This entry records a search among 11 crystals that contain germanium for one with a band gap of 4.19 eV, to within 0.20 eV. Candidates are calculated one after another using LAK in VASP. All calculations start from geometries relaxed with PBE. The mean atomic mass of each candidate, known beforehand, is given in the table below.

| candidate | mean atomic mass (u) |
|---|---|
| Ru4SiGe3 (R3) | 81 |
| SiGe3 (P3m1) | 61 |
| MgGeAs2 (I-42d) | 62 |
| MgZnSiGeO6 (R3) | 29 |
| SiGe2C (R3m) | 46 |
| SiGeO4 (P321) | 27 |
| Pd3Ge (Cu3Au type) | 98 |
| Si8GeSn6C (Cm) | 64 |
| Li2GePbS4 (C2/m) | 53 |
| PdPt3Si3Ge (Pm) | 106 |
| Mg4SiGeO8 (P3m1) | 23 |

Among crystals that contain germanium, a higher mean atomic mass has in earlier results mostly gone with a smaller band gap, and the selection is made accordingly.

The first calculation, for Si8GeSn6C, yielded 0.00 eV. Too low. Following the rule of thumb, Mg4SiGeO8 was chosen next for its lower mean atomic mass of 23 u, and it gave 4.64 eV. A linear estimate from the last two results placed the target at a mean atomic mass of about 27 u. The nearest candidate left was SiGeO4 (27 u), which gave 4.33 eV. The result matches the target of 4.19 eV, so this is the crystal that was looked for. The search took three runs.